Here we look for a thickness of a film with (11-20) faces that brings the work function of InAg2Au (P3m1) to 4.443 eV. The tolerance is 0.010 eV. The runs use r2SCAN in VASP. Only a fixed set of settings can be run: 4.5, 6, 7.5 and 9 Å.

Our first setting is 6 Å. It gives 4.298 eV. The result is too low. To see which way to go, we need a second run. At 9 Å we get 4.244 eV. The last change went the wrong way. So we switch sides and run at 4.5 Å. The result is 4.445 eV. The search ends here, after three runs, since this result meets the target within the tolerance.

The following table sums up the runs. Rows follow the order in which they were made.

```
thickness (Å)  work function (eV)
6                           4.298
9                           4.244
4.5                         4.445
```